Searching crystals of space group R-3c for a chosen longitudinal speed of sound

Using GPAW 26.7.0 with PBEsol, the longitudinal speed of sound is calculated for one candidate at a time, to find which of 12 crystals of space group R-3c has a value of 5.91 km/s, within 0.20 km/s. The volume per atom of each candidate is already known from earlier calculations and is listed in the table below.

| candidate | volume per atom (Å³) |
|---|---|
| AlF3 | 11.049 |
| CdGeO3 | 10.385 |
| GaF3 | 11.817 |
| InF3 | 14.962 |
| LuBSe3 | 23.608 |
| LuBO3 | 11.216 |
| CdSe3C | 22.717 |
| AlBO3 | 7.993 |
| ZnSiO3 | 10.601 |
| CdCS3 | 19.486 |
| ZrHgS3 | 22.110 |
| NbAl5 | 16.093 |

Among crystals of space group R-3c, the longitudinal speed of sound has mostly been found to decrease as the volume per atom becomes larger in earlier results, so this helped decide which candidate to try next.

InF3 is calculated first, with a result of 3.06 km/s.

Since the result is below the target, a crystal with a smaller volume per atom is chosen next. This is AlBO3, whose volume per atom is 7.993 Å³, and it gives 10.68 km/s.

A straight line through the two latest results points to a volume per atom near 12.355 Å³. The remaining candidate closest to this is GaF3 (11.817 Å³). The calculation yields 4.78 km/s.

A linear estimate points to a volume per atom of about 11.085 Å³. Among the remaining crystals, AlF3 is closest (11.049 Å³). For it, 6.16 km/s is found.

The value is too high. The next choice is therefore LuBO3, which has a larger volume per atom of 11.216 Å³, and its result is 5.95 km/s.

The result is within the tolerance, which means this crystal is the answer, found after five runs.